# Finding the biaxial strain in its plane at which PbSnS2 (single layer) reaches a target mean nearest-neighbour distance

We look for the biaxial strain in its plane that brings the mean nearest-neighbour distance of PbSnS2 (single layer) to 2.6117 Å (tolerance 0.0006 Å), calculating with PET-MAD-S 1.6 in UPET 0.3.1. Keep in mind that runs are restricted to -0.75, 0, +0.75 and +1.5 %.

The search begins at 0 %, with a result of 2.6133 Å. That is too high. One run alone does not tell which way to go, so the next is at +0.75 %. It gives 2.6104 Å. The search ends without a match. The target of 2.6117 Å falls between the results for 0 % and +0.75 %, two neighbouring settings, and neither result is close enough. +0.75 % comes nearest with 2.6104 Å. Interpolating linearly puts the target at about +0.41 %.